### Finding the biaxial strain in its plane that gives GaIn3Se4 (single layer) a target band gap

For GaIn3Se4 (single layer), the biaxial strain in its plane is varied until the band gap reaches 2.834 eV within 0.050 eV. All runs use GLLB-SC in GPAW 26.7.0. These calculations start from structures relaxed with another method, PBEsol. The workflow accepts 0, +1, +2 and +4 % as settings and no others.

At +2 %, the first run yields 2.354 eV. Too low, but a single run cannot show which way to move. The second run, at +1 %, yields 2.592 eV.

The linear estimate from the last two runs is about 0.0 %. The run at 0 %, the closest available setting, gives 2.833 eV. This value is close enough to the target, and the search stops here.